Tuning the mean nearest-neighbour distance of LaN (rock salt) through the share of La replaced by Y

We search for the share of La replaced by Y that gives LaN (rock salt) a mean nearest-neighbour distance of 2.62 Å within 0.01 Å. The mean nearest-neighbour distance is calculated with PBEsol in the unnamed plane-wave code. Only the settings 0, 25, 50, 75 and 100 % are available for calculation.

The first run, at 75 %, gives 2.48 Å. This value is too low. One run does not show which way to move, so a second run is made at 100 %. It gives 2.43 Å. Drawing a straight line through the last two runs gives about 5 %. At 0 %, the nearest available setting, the result is 2.62 Å. The target is met within the tolerance. The search ends with this run.